## Screening crystals that contain nitrogen for a desired volume per atom

The aim is to identify which of 11 crystals that contain nitrogen has a volume per atom of 9.94 Å³, to within 0.10 Å³. The volume per atom is calculated with SevenNet-l3i5+D3(BJ) in SevenNet, one candidate at a time.

Values of the mean atomic mass, available beforehand for every candidate, are collected in the table below.

| candidate | structure | mean atomic mass (u) |
|---|---|---|
| AlGa2N3 | Cmc2_1 | 34.74 |
| Li2ZrN2 | P-3m1 | 26.62 |
| InBN2 | P-4m2 | 38.41 |
| Al4Ga3InN8 | Cm | 34.00 |
| Sc4InN5 | C2/m | 36.47 |
| Sr6GaN5 | P6_3/mcm | 55.46 |
| YInN2 | C2/m | 57.94 |
| Ge3N4 | P6_3/m | 39.13 |
| HfTiSi2N4O2 | P1 | 37.06 |
| NbNO | I4_1md | 40.97 |
| ZrSi5N8 | R-3m | 24.55 |

In selecting candidates, use is made of the observation, based on earlier results for crystals that contain nitrogen, that a higher mean atomic mass is mostly associated with a larger volume per atom.

The calculation for Sr6GaN5, taken first, gives 20.61 Å³. Since the result exceeds the target, the next candidate is chosen with a lower mean atomic mass. This is ZrSi5N8, with a mean atomic mass of 24.55 u, and its calculation yields 9.16 Å³. A straight line through the last two results places the target at a mean atomic mass of about 26.66 u. Of the remaining candidates, Li2ZrN2 comes nearest, with 26.62 u, and it gives 9.96 Å³. The deviation from the target lies within the tolerance. This crystal is accordingly the one sought, found after three runs.